Which of 11 crystals that contain zinc has a formation energy of −2.184 eV/atom within 0.090 eV/atom? To answer this, candidates were calculated one after another using PBE+U as implemented in VASP.

The table below lists the candidates together with their mean atomic mass, which is known in advance.

```
candidate    structure  mean atomic mass (u)
ZnFeAg2F7         Ima2                 42.72
Nb2VZnO8            P2                 35.84
Li2ZnFeF7         Ima2                 24.37
Zn2CrP2O9           C2                 27.76
K2ZnCoF6        P4/mmm                 31.65
Na3Gd3ZnSb4     Cmc2_1                 99.38
Sr3V2ZnO9        P-3m1                 38.27
VZn4BiO8          C2/m                 46.39
K4ZnNi3F12       Im-3m                 31.29
Gd2Zn3Au6         R-3c                153.86
Eu2Zn5Ni5         Pmmm                 77.02
```

The choice of the next candidate draws on earlier results for crystals that contain zinc, in which a higher mean atomic mass was mostly accompanied by a higher formation energy.

The first candidate is VZn4BiO8, for which the formation energy comes out at −1.794 eV/atom. Being above the target, this result points to a lower mean atomic mass. K4ZnNi3F12, with 31.29 u, was therefore calculated next and gives −2.710 eV/atom. A linear estimate from the two most recent results places the target near a mean atomic mass of 39.96 u. The nearest remaining candidate is Sr3V2ZnO9, with 38.27 u, which yields −2.748 eV/atom. For Sr3V2ZnO9, the value departs from the target instead of approaching it. The mean atomic mass alone therefore does not account for the trend. Being below the target, this result points to a higher mean atomic mass. ZnFeAg2F7, with 42.72 u, was therefore calculated next and gives −2.136 eV/atom. Its value matches the target of −2.184 eV/atom within the tolerance, so this is the crystal being looked for.